### Crystals of three elements screened for a target effective electron mass

Among 12 crystals of three elements, one is sought with an effective electron mass of 0.205 mₑ, within 0.010 mₑ. Since each effective electron mass must be calculated with PBE in FLEUR, the candidates are taken one by one. Earlier calculations give the minimum direct gap for each candidate, as shown below.

```
candidate        minimum direct gap (eV)
ScInN2 (C2)                        1.768
Zn2CdTe3 (P3m1)                    0.715
Mg4CdO5 (I4/m)                     2.994
HfSnO4 (Cmmm)                      2.176
AlIn2P3 (I-4m2)                    1.151
Si3GeO8 (P2/m)                     3.533
BaIF (P4/nmm)                      4.059
Ba4Se3S (Pm-3m)                    2.066
Na3IO (Pm-3m)                      2.000
Mg2PBr (R-3m)                      1.430
Al4As3P (Amm2)                     1.454
KTlI2 (P-3m1)                      2.970
```

Since earlier results for crystals of three elements show that a larger minimum direct gap mostly comes with a larger effective electron mass, the candidates are chosen with this in mind. For Si3GeO8, taken first, the result is 0.434 mₑ. The value is above the target, which points to a smaller minimum direct gap. Accordingly, ScInN2 (minimum direct gap 1.768 eV) is calculated and gives 0.206 mₑ. With this value the target of 0.205 mₑ is met within the tolerance, and this crystal is taken as the one sought.